# Finding the pressure for a target lattice parameter c in Sr2TiSnO6 (P4/mmm)

Target: a lattice parameter c of 3.9377 Å ± 0.0040 Å for Sr2TiSnO6 (P4/mmm), by adjusting the pressure. Calculations: PBEsol, VASP 6.6.1. Settings available for runs: 0, 3, 6 and 9 GPa. Intermediate values are not covered.

We start at 9 GPa and obtain 3.9293 Å. The value so far is too low. Since pressure usually shortens the lattice parameters, the next setting is 6 GPa, which gives 3.9492 Å. Between 6 GPa and 9 GPa there is no further setting, and the target 3.9377 Å lies between their results. Neither is within the tolerance. The closest result is 3.9293 Å, from 9 GPa. Interpolating linearly, the target would be met at about 7.7 GPa.